Among 10 crystals of space group Immm that contain cobalt, a crystal with a bulk modulus of 180 GPa (tolerance 1 GPa) is sought. Each candidate is calculated separately with EAM in LAMMPS 22 Jul 2025.

Values of mean nearest-neighbour distance for all candidates are available from earlier calculations and are given in the table.

| candidate | mean nearest-neighbour distance (Å) |
|---|---|
| Co5NiPt2 | 2.5516 |
| Fe3Co | 2.4646 |
| Co2NiCu2 | 2.5033 |
| Co2Ni2Cu | 2.4888 |
| CoNi5Pt2 | 2.5315 |
| Co2Cu3 | 2.5042 |
| CoMo3 | 2.6275 |
| FeCo5NiPt | 2.5202 |
| FeCoNi5Pt | 2.5043 |
| Co4Pd | 2.5058 |

For crystals of space group Immm that contain cobalt, earlier results indicate that mean nearest-neighbour distance and bulk modulus mostly rise together: a larger mean nearest-neighbour distance goes with a higher bulk modulus. This relation is used to select candidates. The first candidate is FeCoNi5Pt. Its bulk modulus is 192 GPa. Above target. Selecting a smaller mean nearest-neighbour distance: Fe3Co, mean nearest-neighbour distance 2.4646 Å, result 181 GPa. The search is complete: the crystal sought has been identified after two runs.